**Which of the crystals that contain zirconium reaches the wanted effective hole mass?**

Which of 11 crystals that contain zirconium has an effective hole mass of 1.49 mₑ, within 0.04 mₑ? We calculate the effective hole mass one candidate at a time with LDA in VASP. Previous calculations supply the band gap for all candidates. We list them here.

```
candidate            band gap (eV)
Sr2ZrO4 (I4/mmm)               3.1
ZrTiPb2O6 (Amm2)               2.1
Ca2ZrPbO6 (P4/mmm)             2.3
MgZrTlIr (F-43m)               0.7
Zr2HfTiO8 (P1)                 2.8
Zr3HfTe2S2O4 (P1)              1.4
ZrHfNi2Sn2 (R3m)               0.5
ZrSi2GeN4O2 (P1)               3.3
ZrSiN2O (Cm)                   2.7
Zr3Si3N8 (R3)                  2.4
Ba4ZrPb3O12 (Im-3m)            0.9
```

We choose candidates using a trend from earlier results for crystals that contain zirconium: where the band gap is larger, the effective hole mass is mostly larger.

For ZrTiPb2O6, the first candidate, we get 0.53 mₑ.

The value falls short, and ZrSi2GeN4O2 (band gap 3.3 eV, which is larger) comes next, giving 1.49 mₑ.

This crystal matches the target of 1.49 mₑ, and the search ends.